Choosing pressure to set the effective hole mass of Al2O3 (C2/m)

Question: what pressure gives Al2O3 (C2/m) an effective hole mass of 3.600 mₑ, within 0.030 mₑ? The runs below use PBEsol as implemented in GPAW. I can run calculations only at the following settings: 0, 5, 7.5 and 10 GPa.

The first run, at 0 GPa, gives 4.048 mₑ.

My first run used the setting at one end of the range, and its result came out too high. That leaves only settings on one side, so I ran 5 GPa next, which gives 3.735 mₑ.

A straight line through the last two runs reaches the target at about 7.2 GPa. The nearest available setting is 7.5 GPa, which gives 3.614 mₑ.

This result lies within the tolerance of the target, and I stop after three runs.

All runs from this brief appear below in the order in which they were made.

```
pressure (GPa)  hole mass (mₑ)
0                        4.048
5                        3.735
7.5                      3.614
```